Tuning the mean nearest-neighbour distance of Mg6Te5Se (C2/m) by shear strain between [001] and [010]

This search looks for the shear strain between [001] and [010] at which Mg6Te5Se (C2/m) has a mean nearest-neighbour distance of 2.8570 Å, within 0.0007 Å. Each run uses r2SCAN in the unnamed plane-wave code. Runs are available only at 0, +1.2, +2.4 and +3.6 %.

The first setting is 0 %. It gives 2.8663 Å. The starting setting was the most extreme one available. Its value exceeded the target. Settings on the far side do not exist, so the search moved the other way. With +2.4 %, the value is 2.8572 Å. The search finished after two runs. The last result is within the tolerance.